At which pressure does the density of In3Ni2Cu3Pd4 (P3m1) come to 10.33 g/cm³? The tolerance is 0.03 g/cm³. Runs are done with r2SCAN in VASP 6.6.1. The available settings are 0, 3, 6 and 9 GPa. No others can be run.

At 9 GPa, the first calculation gives 10.69 g/cm³.

Pressure raises the density. The value so far is too high. So 3 GPa is tried next. It gives 10.34 g/cm³. The target was 10.33 g/cm³. This result is within the tolerance. No further runs are needed.